To find where the density of HfTi8 (Amm2) comes to 5.78 g/cm³, within 0.01 g/cm³, we vary the biaxial strain in the (001) plane and calculate each setting with PET-MAD-S 1.6 in UPET 0.3.1. We can compute the crystal only at -1, 0, +1 and +2 %.

We start at 0 % and obtain 5.86 g/cm³. So far the result is too high, and physics points the way: stretching a crystal usually lowers its density. The search therefore tries +2 % and obtains 5.71 g/cm³. A straight line through the last two runs reaches the target at about +1.1 %. The nearest available setting is +1 %, and it gives 5.78 g/cm³. That meets the target of 5.78 g/cm³ within the tolerance, so no further runs are needed.